A screen of crystals of three elements for a chosen formation energy

This search asks which of 16 crystals of three elements reaches a formation energy of -0.76 eV/atom, within 0.09 eV/atom. The formation energy is computed for a single candidate at each step, with PBEsol+D3(BJ) in SIESTA 5.4.2.

Here is the volume per atom of each candidate, as found in earlier calculations.

| candidate | volume per atom (Å³) |
|---|---|
| MgPbP2 (I-42d) | 25.87 |
| Ga2SeS (Cm) | 22.04 |
| GaCuS2 (I-42d) | 18.01 |
| GaInN2 (P3m1) | 13.37 |
| SnSiO4 (Pmmm) | 10.21 |
| Sr2In2O5 (Ima2) | 15.35 |
| CsPbCl3 (cubic perovskite) | 34.74 |
| GaInSb2 (P3m1) | 31.00 |
| Hg2SeS (P3m1) | 26.68 |
| Mg2SeS (P3m1) | 24.11 |
| Cd2SeS (P3m1) | 25.86 |
| MgZn2O3 (P-3m1) | 9.38 |
| MgGeN2 (R3m) | 11.98 |
| Na5Li3Te4 (P-43m) | 26.98 |
| Ga2InAs3 (Imm2) | 24.21 |
| Ca2MgO3 (P-3m1) | 11.92 |

We let earlier results for crystals of three elements guide the choice. In those, the ones with a larger volume per atom mostly have a higher formation energy. The search begins with MgPbP2, which gives 0.01 eV/atom. That is too high, so the next candidate should have a smaller volume per atom: Ga2SeS, with 22.04 Å³. It gives -0.66 eV/atom. Since the result is above the target, we pick a crystal with a smaller volume per atom, namely Sr2In2O5 (15.35 Å³). It gives -2.34 eV/atom. The value falls short, so we look for a larger volume per atom. GaCuS2 has 18.01 Å³ and gives -0.72 eV/atom. This crystal is the one we were looking for, and the search stops here.